# The minimum direct gap of W3MoS8 (Imm2) as a function of biaxial strain in the (010) plane

At what biaxial strain in the (010) plane does the minimum direct gap of W3MoS8 (Imm2) reach 1.46 eV within 0.01 eV? Runs with PBE+D3(BJ) in VASP 6.6.1 settle this. Calculations are available only at -3, -2, -1 and 0 %, so the answer must be chosen from these settings.

Starting at 0 % gives 1.52 eV.

A value above the target at the extreme first setting leaves only the settings on one side. Of these, -1 % comes next and yields 1.46 eV. With this result inside the tolerance, the search stops.